Among 10 crystals of space group Cmm2, which one reaches a band gap of 0.50 eV within 0.10 eV? The band gap is calculated for a single candidate at a time, using WC in FLEUR. The crystal structures had been relaxed with PBEsol before these calculations.

The table below lists the known mean atomic mass of each candidate.

| candidate | mean atomic mass (u) |
|---|---|
| TiTaW2 | 149 |
| SiGePb2O8 | 54 |
| Si2GeSnO8 | 31 |
| TaAgW2 | 164 |
| HfSi2GeO8 | 36 |
| TaCu3As2I2 | 97 |
| SiGeSn2O8 | 39 |
| ZrSi2GeO8 | 29 |
| TaNbMo2 | 116 |
| TaWMo2 | 139 |

Within crystals of space group Cmm2, earlier results show the mean atomic masses and band gaps mostly moving in opposite directions, with a higher mean atomic mass usually meaning a smaller band gap. This is what guides our choice. We start with TaNbMo2, which gives 0.00 eV. Too low, so we move to a lower mean atomic mass and try TaCu3As2I2 (97 u). Its result is 0.43 eV. Its value matches the target of 0.50 eV within the tolerance, so this is the crystal the search was meant to find.